GaPt3 (Cu3Au type): the strain along [001] under uniaxial stress required for a prescribed Fermi velocity

For GaPt3 (Cu3Au type), we searched for the strain along [001] under uniaxial stress yielding a Fermi velocity of 3.209 ×10⁵ m/s within 0.004 ×10⁵ m/s, with each run calculated at the PBEsol+SOC level in GPAW 26.7.0. The crystal structures used in these calculations had previously been relaxed at the PBE level. Runs can be carried out only at 0, +1.5, +3 and +4.5 %, with no intermediate settings.

A first calculation at 0 % gives a value of 3.227 ×10⁵ m/s. With the first run placed at one end of the range of settings and its result too high, all remaining candidates lie on a single side. Among them, +3 % comes next, and it gives 3.196 ×10⁵ m/s.

The linear estimate based on the last two runs is about +1.7 %, and the closest setting that can be used, +1.5 %, gives 3.216 ×10⁵ m/s. Although the target of 3.209 ×10⁵ m/s falls between the results for +1.5 % and +3 %, which are neighbours among the available settings, neither lies within the tolerance. We therefore report +1.5 % as the closest setting, with 3.216 ×10⁵ m/s. A straight line through the two results crosses the target at about +2.0 %.